Task: tune the strain along [1-100] under uniaxial stress until HfB2 (P6/mmm) has a volume per atom of 9.88 Å³, within 0.01 Å³. All runs are r2SCAN-L in VASP 6.6.1. The available settings are limited to 0, +1, +2 and +3 %, and the answer must be sought among these.

The first run, at +3 %, gives 10.08 Å³. The value so far is too high. Since stretching a crystal usually gives it more volume, the next run uses +2 %, which gives 10.02 Å³. Going by a linear estimate, about -0.3 %. The nearest setting is 0 %, giving 9.88 Å³. That matches 9.88 Å³ within the tolerance. Search finished.